# BeTe (wurtzite): finding the biaxial strain in the (0001) plane that gives a chosen minimum direct gap

We seek the biaxial strain in the (0001) plane at which the minimum direct gap of BeTe (wurtzite) comes to 3.78 eV, within 0.02 eV. Each run is a calculation with G0W0@PBEsol in VASP 6.6.1. The crystal structures had been relaxed beforehand with a different method, PBE. Runs are possible at -1.5, -0.75, 0, +0.75 and +1.5 % and at no other setting.

At 0 %, the calculation yields 3.68 eV.

This is too low. One run does not show which way to go, so a second run follows at -0.75 %. It gives 3.78 eV.

The result falls within the tolerance around the target. The search is complete after two runs.